## Worked exercise: finding the biaxial strain in the (001) plane that gives ScTaH2 (Pmmm) a chosen strain normal to the plane

The strain normal to the plane of ScTaH2 (Pmmm) depends on the biaxial strain in the (001) plane. We look for the biaxial strain in the (001) plane at which it equals -1.36 %, within 0.10 %. All runs use PET-OMat-S in UPET 0.3.1. The calculations are limited to the settings -1.5, -0.75, +0.75 and +1.5 %.

At +0.75 %, the calculation gives -0.69 %. We have a value that is too high. It is known that a crystal that is stretched in a plane usually gets thinner across it. That points the search toward +1.5 %. With +1.5 % we obtain -1.38 %.

This is within the tolerance. The search ends here. For exactly -1.36 %, interpolation between the runs suggests about +1.478 %.